The target is a Debye temperature of 376 K ± 10 K for Li2S (antifluorite). The share of S replaced by Se is varied and each setting is evaluated with PBEsol in VASP 6.6.1. Calculations are available only at the following settings: 0, 25, 50, 75 and 100 %.

An initial run at 0 % gives 594 K.

An extreme setting was tried first. Its result was too high, which leaves only the settings on one side of it. Of these, 25 % is run next and gives 518 K.

A linear fit to the two most recent results places the target near 72 %. At 75 %, the nearest setting available, the result is 419 K.

A straight line through the last two runs reaches the target at about 97 %. The nearest available setting, 100 %, gives 383 K.

This agrees with the target within the tolerance. The search ends after four runs.